The question is at which biaxial strain in its plane the minimum optical phonon frequency of NbSe2 (single layer) reaches 109.66 cm⁻¹, within 0.50 cm⁻¹. I answer it with MACE-MPA-0 calculations in MACE 0.3.16. My calculations are restricted to the settings -1.5, -0.75, 0, +0.75 and +1.5 %, so I cannot evaluate any value in between.

I start at 0 %. The result is 112.04 cm⁻¹. The value is too high, but I do not yet know the direction. At -0.75 %, I obtain 114.86 cm⁻¹.

The linear estimate from the last two runs is about +0.63 %. The closest setting is +0.75 %. It gives 109.95 cm⁻¹. The result lies within the tolerance. I end the search after three runs.